# Memo: which of the crystals that contain zinc meets the wanted effective hole mass

I want to find which of the 10 crystals that contain zinc reaches an effective hole mass of 0.373 mₑ, within 0.080 mₑ. To answer this I calculate one candidate at a time with GLLB-SC in GPAW. Structural relaxation was done separately, with PBEsol, before the calculations reported here.

For each candidate, the band gap is known from earlier calculations:

| candidate | structure | band gap (eV) |
|---|---|---|
| Zn3CdTe4 | Cm | 1.8 |
| Zn2HgTe3 | P3m1 | 0.8 |
| MgZn2SeS2 | P3m1 | 3.3 |
| MgZnCd2S4 | I-4 | 3.5 |
| ZnPbSeS | R3m | 1.9 |
| ZnPb2Se3 | P3m1 | 1.4 |
| Zn3Sb2S2Cl8 | C2/m | 4.4 |
| Zn3P2O8 | P2_1/c | 6.4 |
| ZnCdSiTe4 | Ama2 | 2.3 |
| Zn2GaInO5 | P6_3/mmc | 3.1 |

My choice follows a trend from earlier results for crystals that contain zinc: a larger band gap mostly means a larger effective hole mass.

The first candidate is MgZnCd2S4, with an effective hole mass of 0.508 mₑ. The value lies above the target, which points to a smaller band gap. The next candidate is MgZn2SeS2, with 3.3 eV, and it yields 0.401 mₑ. This crystal meets the criterion, so I stopped after two runs.